### Search over the strain along [100] under uniaxial stress for a target volume per atom of Ti2TaNbAl12 (Pmmm)

This search looked for the strain along [100] under uniaxial stress that gave Ti2TaNbAl12 (Pmmm) a volume per atom of 15.51 Å³, within 0.02 Å³. The volume per atom was calculated with r2SCAN, using VASP 6.6.1. Because runs were possible at -2, -1, 0, +1 and +2 % only, the search was restricted to this set of settings.

The first setting tried was 0 %, and the result was 15.65 Å³. At this point the value was too high. From physics, stretching a crystal usually gives it more volume. Following this, -1 % was run next and gave 15.57 Å³. A linear estimate based on the last two runs gave about -1.8 %. The run at the nearest available setting, -2 %, gave 15.50 Å³. The result was within the tolerance, and the search ended here after three runs.